Sought is a crystal among 13 point defects in crystals that contain nitrogen whose change in volume per atom lies within 0.300 % of 3.472 %. Calculations use PBEsol in the unnamed code, one candidate after another. From earlier calculations, the candidates have the distances to the site's neighbours shown in the table.

| candidate | crystal structure | defect | mean distance to neighbours (Å) |
|---|---|---|---|
| AlGaIn2N4 | Cm | 25% Si | 1.79 |
| Y4TaN5 | I4 | As-doped, cell of 40 atoms | 2.59 |
| Sc6InN7 | C2/m | S-doped, cell of 28 atoms | 2.45 |
| ScTi3N4 | R-3m | 16.7% Nb | 2.19 |
| Si2Ge3SnN8 | Pm | B-doped, cell of 28 atoms | 1.59 |
| NbN | WC type | P-doped, cell of 36 atoms | 2.34 |
| Ge3N4 | I-43d | 3.12% C | 1.90 |
| MgCN2 | P6_3/mmc | Sb-doped, cell of 72 atoms | 2.46 |
| GaAlN2 | P3m1 | 8.33% Ti | 1.98 |
| Mg3BN3 | P4/mmm | C-doped, cell of 56 atoms | 2.18 |
| CrMo3N4 | P-3m1 | In-doped, cell of 32 atoms | 2.21 |
| Al2Ga4As5N | Pm | Sn-doped, cell of 24 atoms | 2.57 |
| ScInN2 | P3m1 | 25% Ti | 2.02 |

Among point defects in crystals that contain nitrogen, a larger distance to the site's neighbours has mostly gone with a larger change in volume per atom in earlier results, so the search uses this as a guide.

1. Candidate one, P-doped NbN, has a change in volume per atom of 2.695 %.
2. The result lies below the target, so S-doped Sc6InN7, whose distance to the site's neighbours is larger at 2.45 Å, is tried. It gives 3.651 %.

This is the crystal that was looked for, so the search ends here.